We vary the strain along [110] under uniaxial stress for Sr2MoO4 (I4/mmm). The goal is a volume per atom of 13.80 Å³, within 0.01 Å³. The calculations use PBEsol in VASP. The runs are limited to -2.4, -1.2, 0, +1.2 and +2.4 %.

The first setting tried is +1.2 %. It yields 13.86 Å³. Our value is too high. It is known that stretching a crystal usually gives it more volume. This points to −1.2 % as the next setting. With −1.2 %, the value is 13.75 Å³. Draw a straight line through the last two results. It meets the target near −0.1 %. The closest setting we can use is 0 %, which gives 13.80 Å³. The value lies within the tolerance. We stop after three runs.